Which of 12 crystals of three elements has a maximum zone-centre phonon frequency without LO shift of 307.48 cm⁻¹, within 20.00 cm⁻¹? We calculate the maximum zone-centre phonon frequency without LO shift one candidate at a time with PBEsol in the unnamed code.

The table below lists the mean nearest-neighbour distance for each candidate, taken from earlier calculations.

| candidate | structure | mean nearest-neighbour distance (Å) |
|---|---|---|
| ThV2H2 | P6/mmm | 2.10 |
| Li3BiS3 | R3c | 2.41 |
| TaNbAl2 | I4/mmm | 2.81 |
| Ca2GeO4 | P2_1/c | 1.91 |
| AlIn4Sb5 | R3m | 2.77 |
| Hf2TaSi2 | P4/mbm | 2.56 |
| GaAl3As4 | R3m | 2.45 |
| Ru6WMo | P-6m2 | 2.67 |
| Hf3Ta5N8 | Amm2 | 2.20 |
| Mg2SnO4 | P-3m1 | 1.98 |
| Cu2AgIr | P4/mmm | 2.59 |
| InNiAu2 | P4/mmm | 2.83 |

Earlier results for crystals of three elements point to a trend. A larger mean nearest-neighbour distance mostly comes with a lower maximum zone-centre phonon frequency without LO shift, so we pick candidates accordingly.

The first candidate is Ca2GeO4, with a maximum zone-centre phonon frequency without LO shift of 786.78 cm⁻¹.

The value is above the target. A larger mean nearest-neighbour distance is therefore sought, and Hf2TaSi2 (2.56 Å) is calculated next, giving 454.24 cm⁻¹.

The last value is too high. A larger mean nearest-neighbour distance points to AlIn4Sb5, at 2.77 Å, which gives 303.15 cm⁻¹.

The result is close enough to 307.48 cm⁻¹, so we have found the crystal we were after.